My aim was to find a crystal among 14 crystals of three elements with a density of 8.487 g/cm³, allowing a deviation of 0.200 g/cm³. Each candidate was calculated separately with AM05 in SIESTA.

The table below lists the mean atomic mass of each candidate, which was already known.

```
candidate     structure  mean atomic mass (u)
BaSbBr             Fdd2                113.00
In2Ag2Sb             Cm                113.43
Na2BrCl          P4/nmm                 40.33
MgZnO2            P-4m2                 30.42
Ga2SbP             P3m1                 73.05
CsLiBr2          P4/mmm                 74.91
Rb5Ca2As3        I4/mmm                 73.23
LiAl5S8           F-43m                 28.45
K4HI3             Pm-3m                 67.26
Hf5N5O2            C2/m                 82.87
Ga2CdO4             I-4                 45.12
K2BrCl             R-3m                 48.39
Ca3SiO             Imma                 32.86
LiZnP      half-Heusler                 34.43
```

For crystals of three elements, earlier results suggest that the density is mostly higher when the mean atomic mass is higher. I used this rule to pick candidates.

The first candidate I calculated was Na2BrCl, and its density came out as 2.646 g/cm³. The value was too low. I therefore picked BaSbBr, with a higher mean atomic mass of 113.00 u, and got 4.882 g/cm³. To bring the result up, I went to In2Ag2Sb, which has a higher mean atomic mass (113.43 u). Its result was 8.592 g/cm³. This crystal is the one I was looking for, so the search ended there.